**Finding the share of Sc replaced by Al that sets the lattice parameter a of ScInN2 (R3m)**

At which share of Sc replaced by Al does the lattice parameter a of ScInN2 (R3m) reach 3.4361 Å, within 0.0090 Å? Calculations with PBEsol in Quantum ESPRESSO answer this. Only the values 0, 33.3, 66.7 and 100 % can be sampled in the calculations.

The starting point is 100 %. It gives 3.2980 Å. Run one used the outermost setting, and the value came out too low. The remaining settings are all on one side. The search moved to 66.7 %. This run gave 3.3666 Å. A straight line through the last two runs reaches the target at about 33 %. The nearest available setting is 33.3 %, which gives 3.4300 Å. This is within the tolerance of the target. The search ends here.